We want the minimum direct gap of PbO (P4/nmm) to equal 1.95 eV, within 0.01 eV. The setting we vary is the uniaxial strain along z. Each run is a PBEsol calculation in the unnamed code. Keep in mind that only a few settings are available. They are -3, -2.4, -1.8, -1.2, -0.6 and 0 %.

Let us start with 0 %. The result is 1.97 eV. The first run sat at one end of the range of settings, and its result came out too high. That leaves settings on one side only. The next run, at -1.8 %, gives 1.92 eV. A linear estimate from the last two runs points to about -0.72 %. We cannot use that exact value. The closest setting is -0.6 %, and it gives 1.95 eV. We have hit the target within the tolerance. The search is over.